## Search for the share of B replaced by Al at which BN (wurtzite) reaches a given lattice parameter a

Goal: a lattice parameter a of 2.98 Å for BN (wurtzite), within 0.03 Å, by varying the share of B replaced by Al. All runs use PBE in the unnamed code. Only the settings 0, 16.7, 66.7, 83.3 and 100 % are available for runs.

Starting at 83.3 %, the result is 3.05 Å.

This is too high, and one run does not show which way to go, so a second run is made at 100 %. It gives 3.13 Å.

The last two runs give a linear estimate of about 69 %, so the next run is at 66.7 %, the nearest available setting. It gives 2.96 Å.

The tolerance is met, which completes the search after three runs.

The complete list of runs, in chronological order, is as follows.

| share replaced (%) | a (Å) |
|---|---|
| 83.3 | 3.05 |
| 100 | 3.13 |
| 66.7 | 2.96 |